Among 10 crystals of four elements, we look for an effective hole mass of 0.68 mₑ, allowing 0.05 mₑ. Candidates are calculated one after another with GLLB-SC in GPAW. The crystal structures were relaxed beforehand with PBEsol.

We start from the minimum direct gap of the candidates, as found in earlier calculations.

| candidate | minimum direct gap (eV) |
|---|---|
| MgScSe2I (I-4m2) | 3.782 |
| YScGaN3 (P3m1) | 3.205 |
| Cd6TeSeS4 (R3) | 1.798 |
| AlGaAsP (Pmm2) | 2.351 |
| MgZnTeSe (R3m) | 2.868 |
| TiZnCdSe4 (I-4) | 2.080 |
| TlPbI2Br (P2_1/m) | 3.172 |
| GePb2Te2S (P3m1) | 1.033 |
| TaNb2VO10 (Pm) | 3.239 |
| Zn3Cd3SeS5 (P3m1) | 2.387 |

For crystals of four elements, earlier results suggest that the effective hole mass is mostly larger where the minimum direct gap is larger, and the search follows this trend. Our first calculation, for MgZnTeSe, yields 0.29 mₑ. Since the value falls short, we try TaNb2VO10, whose minimum direct gap is larger at 3.239 eV. It gives 2.82 mₑ. A linear estimate from the last two points suggests a minimum direct gap near 2.925 eV. Of those left, TlPbI2Br, at 3.172 eV, comes closest and yields 0.41 mₑ. The result is below the target. Next is YScGaN3, with a larger minimum direct gap of 3.205 eV, giving 0.71 mₑ. This crystal fits the search, and no further candidates need to be checked.